### Target density of Zn2TeS (R3m): determination of the biaxial strain in the (0001) plane

At which biaxial strain in the (0001) plane does the density of Zn2TeS (R3m) reach 4.96 g/cm³, within 0.01 g/cm³? Calculations with PBE+D3(BJ) in GPAW 26.7.0 answer this. The choice of setting is restricted to 0, +0.75, +1.5 and +2.25 %.

First run: 0 %, with 5.12 g/cm³. So far the value is too high, and stretching a crystal usually lowers its density. This points to +1.5 %, which gives 5.02 g/cm³. By a straight line through the last two results, the target lies at about +2.40 %. Run at the nearest setting, +2.25 %: 4.96 g/cm³. This meets the target within the tolerance, and no further runs are needed.